**Screening crystals that contain phosphorus for a wanted elastic constant C44**

This search goes through 13 crystals that contain phosphorus to find one with an elastic constant C44 of 74.8 GPa, within 5.0 GPa. The elastic constant C44 is calculated for one candidate at a time, using PET-OMat-S in UPET. From previous calculations, we already know the formation energy of every candidate. They are listed below.

\begin{tabular}{lr}
\hline
candidate & formation energy (eV/atom) \\
\hline
ZnSiAsP (R3m) & -0.097 \\
GaIn3P4 (P-43m) & -0.265 \\
Ti4Ni3P8 (P-4m2) & -0.806 \\
CdSnSbP (R3m) & -0.043 \\
AlGa2SbP2 (P3m1) & -0.309 \\
B3AsPN (P3m1) & -0.033 \\
In6Sb3As2P (P3m1) & -0.139 \\
Zn3Cd3P4 (P-43m) & 0.066 \\
Ca3Au3Sb2P (P-6) & -0.770 \\
In3Bi2P (P3m1) & 0.017 \\
CaFeCoP2 (I-4m2) & -0.867 \\
Nb5P6 (P6\_3/mcm) & -0.654 \\
B4AsP3 (I-42m) & -0.311 \\
\hline
\end{tabular}

For crystals that contain phosphorus, earlier results suggest that the formation energy and the elastic constant C44 tend to move in opposite directions: a higher formation energy mostly means a lower elastic constant C44. That guides which candidate to try.

Our first calculation is for CdSnSbP. The result is 10.2 GPa. To bring the value up, we choose a crystal with a lower formation energy, namely Nb5P6 (-0.654 eV/atom). The result is 77.0 GPa. So this crystal matches within the tolerance, and the search stops here.